Using VASP with SCAN, we searched for the share of Si replaced by Ge that brought the density of Si5C3 (P-43m) to 4.1 g/cm³, within a tolerance of 0.1 g/cm³. Only the settings 0, 40, 60, 80 and 100 % were available for the calculations.

At 0 %, the initial run resulted in 2.9 g/cm³. With the first result too low at an end of the available range, all remaining candidates lay on a single side. 40 % was tried next and gave 4.1 g/cm³. This met the target of 4.1 g/cm³ within the tolerance, completing the search after two runs.